Which of 8 crystals of space group Pmc2_1 has a band gap of 2.26 eV, within 0.10 eV? Candidates are calculated one after another with HSE06@PBE, run in GPAW. Relaxation of the structures was done earlier, with PBEsol, a different method.

For guidance, the already known mean atomic mass of every candidate is tabulated below.

```
candidate  mean atomic mass (u)
GaAlAs2                   61.64
GaAlN2                    31.18
AlBN2                     16.45
GaAlP2                    39.66
GaAlSb2                   85.06
YGaN2                     46.66
AlGaAsP                   50.65
GaInN2                    53.14
```

Previous results for crystals of space group Pmc2_1 indicate that a higher mean atomic mass mostly comes with a smaller band gap. Candidates were chosen with this in mind.

A first calculation, for GaInN2, gives 1.58 eV. Below target, so the next candidate has a lower mean atomic mass: YGaN2 at 46.66 u, giving 2.30 eV. With this, a crystal matching the target of 2.26 eV is identified. The search ends here.